**Searching crystals that contain calcium for a target maximum zone-centre phonon frequency without LO shift**

We search 14 crystals that contain calcium for a maximum zone-centre phonon frequency without LO shift of 825.1 cm⁻¹, with a tolerance of 20.0 cm⁻¹. Candidates are calculated one by one using MACE-MPA-0 in MACE 0.3.16. Previous calculations provide the volume per atom of each candidate. The table lists them.

```
candidate,structure,volume per atom (Å³)
CaZr8Pb7O24,Pm-3m,14.833
BaCa2PbS,P4/mmm,36.026
BaCaMg2Zn2,Amm2,26.390
BaCaSO,Cmcm,23.810
Ca2HfSnO6,P4/mmm,13.616
CaZrPd6Si4,P6/mmm,16.675
CaZrSi2,Amm2,19.894
Ca3Ti2SnO9,Amm2,15.358
CaAsCN,R3m,21.422
CaHgSnSe3,P-6,34.595
Ca2ZnMoO6,I4/m,12.166
CaTiRu2O6,R32,11.055
CaAlSi,P-6m2,22.362
CaTi2SnO6,P4/mmm,11.991
```

Earlier results for crystals that contain calcium suggest a rule. Those with a larger volume per atom mostly show a lower maximum zone-centre phonon frequency without LO shift, and this steers the choice.

Starting with CaAlSi, we get 434.6 cm⁻¹. The result falls short of the target. We pick a crystal with a smaller volume per atom, CaZr8Pb7O24 at 14.833 Å³, and obtain 800.2 cm⁻¹. The last two results, joined by a straight line, point to a volume per atom near 14.320 Å³. Running Ca2HfSnO6, whose volume per atom of 13.616 Å³ is the nearest among those left, gives 805.3 cm⁻¹. This is the crystal the search was looking for.